### Solution sheet: ionisation energy of films with (010) faces

Which of 11 films with (010) faces has an ionisation energy of 4.728 eV, within 0.100 eV? The ionisation energy is calculated for one candidate at a time, with HSE06@PBE in GPAW 26.7.0. The crystal structures were relaxed beforehand with a different method, PBEsol. Earlier calculations provide the band gap. The table shows it for each candidate.

| candidate | crystal structure | film | band gap (eV) |
|---|---|---|---|
| Ge2SnC3(010) | Imm2 | 5.0 Å, H-capped | 3.5 |
| RbInBr4(010) | P2_1/c | 10.8 Å | 3.5 |
| TaInO4(010) | P2/c | 5.8 Å | 4.6 |
| ZnBe2CdTe3Se(010) | Cm | 6.2 Å | 2.3 |
| Ge2N2O(010) | Cc | 8.1 Å | 3.1 |
| BaSnS2(010) | P2_1/c | 18.0 Å | 2.3 |
| Si5Sn(010) | Imm2 | 5.9 Å, H-capped | 1.8 |
| Pb2Bi2Te5(010) | Cm | 6.3 Å | 1.4 |
| BaS2(010) | C2/c | 4.7 Å | 3.1 |
| AlIn2P3(010) | Cc | 18.2 Å | 1.8 |
| MgZn3O4(010) | Cm | 6.5 Å | 3.6 |

Earlier results for films with (010) faces help here. In these, the ionisation energy is mostly higher when the band gap is larger.

The first candidate is MgZn3O4(010). Its ionisation energy comes out as 7.393 eV. The result is above the target. We pick a crystal with a smaller band gap. This is Si5Sn(010), at 1.8 eV. It gives 4.685 eV. So this is the crystal we wanted. It meets 4.728 eV.